**Search over share of N replaced by P for a target maximum zone-centre vibration frequency in BN (single layer)**

At which share of N replaced by P does the maximum zone-centre vibration frequency of BN (single layer) come to 1222 cm⁻¹, within 9 cm⁻¹? We answer this with PBE runs in VASP 6.6.1. The only settings we can calculate are 0, 25, 50, 75 and 100 %.

At 75 % the calculation returns 1090 cm⁻¹. Below target, direction unknown. Second run at 50 %: 1227 cm⁻¹. The result falls within the tolerance, and the search ends. Between the runs, interpolation places exactly 1222 cm⁻¹ at roughly 50.9 %.